At which biaxial strain in the (0001) plane does the volume per atom of AlN (wurtzite) reach 10.14 Å³, within 0.01 Å³? LDA calculations in SIESTA answer this. Calculations are available only at the following settings: -1.5, -1, -0.5 and 0 %.

At -1 %, the first run yields 10.06 Å³. The result is too low, and because stretching a crystal usually gives it more volume, the next setting is 0 %. It yields 10.21 Å³. The last two runs, joined by a straight line, meet the target at about -0.47 %. The run at -0.5 %, the nearest available, gives 10.14 Å³. The result meets the target of 10.14 Å³ within the tolerance, so no further run is needed. The search took three runs.